At what pressure does the mean nearest-neighbour distance of FeNiPdPt (Pmmm) come to 2.6587 Å within 0.0030 Å? I determined this with PBE calculations in VASP. The available runs cover 0, 4, 8 and 16 GPa and nothing in between.

My first calculation is at 4 GPa. It gives 2.6406 Å. At this point the value was too low, and it is known that pressure usually brings the atoms closer together. Following that, I tried 0 GPa, which gave 2.6581 Å. That is within the tolerance, so I ended the search here after two runs.